Which number of layers gives AuBr (P4_2/ncm) a band gap of 1.75 eV within 0.01 eV? Runs with revTPSS in VASP 6.6.1 answer this. Prior structure relaxation: r2SCAN+D3(BJ). The available settings are limited to 1, 2, 3 and 4 layers.

At 1 layer: 2.16 eV.

With the value from the extreme setting too high, the search moves inward to 3 layers, which gives 1.75 eV. The search is complete after two runs, as this result lies within tolerance.